The search covers 11 crystals of space group I4/mmm and looks for an elastic constant C13 of 110.94 GPa, allowing 2.00 GPa. Candidates are calculated singly with r2SCAN, using VASP 6.6.1. Earlier calculations already provide the volume per atom for every candidate, and these values are collected in the following table.

| candidate | volume per atom (Å³) |
|---|---|
| Al2Ru | 13.721 |
| V2In | 15.919 |
| NbSi2 | 14.733 |
| V2Ga | 13.722 |
| Au2Sn | 20.130 |
| Al4Co2RhRu | 12.279 |
| V2Al | 14.030 |
| Cd | 22.254 |
| InO | 18.302 |
| InAu2 | 19.405 |
| ZrH2 | 9.151 |

Since, among crystals of space group I4/mmm, the elastic constant C13 has mostly been lower where the volume per atom is larger, the workflow takes this into account when choosing the next candidate.

Starting the search, InAu2 is calculated first and gives 96.55 GPa.

This is too low, so the next candidate should have a smaller volume per atom. The choice is InO, whose volume per atom is 18.302 Å³, and it gives 58.91 GPa.

Contrary to the rule of thumb, InO lands further from the target, so the volume per atom cannot be the only factor. The search goes on. Since the result lies below the target, a crystal with a smaller volume per atom is taken next: ZrH2, at 9.151 Å³, which gives 109.68 GPa.

With this value the crystal meets the requirement, and no further candidates need to be calculated.